**Finding the right biaxial strain in the (001) plane for the density of TiNbPb2O6 (P4/mmm)**

Our aim was to tune the biaxial strain in the (001) plane until the density of TiNbPb2O6 (P4/mmm) came within 0.01 g/cm³ of 8.34 g/cm³. All runs were done in VASP with PBE. The calculations could be done at -2.25, -1.5, -0.75 and 0 % only.

At 0 %, the result is 8.26 g/cm³. Since stretching a crystal usually lowers its density and our value was too low, it made sense to try −1.5 % next. That run gave 8.42 g/cm³. From a straight line through the last two runs we expect the target at about −0.75 %. The nearest setting is −0.75 %, giving 8.34 g/cm³. We stopped here, since this result is within the tolerance. In total the search took three runs.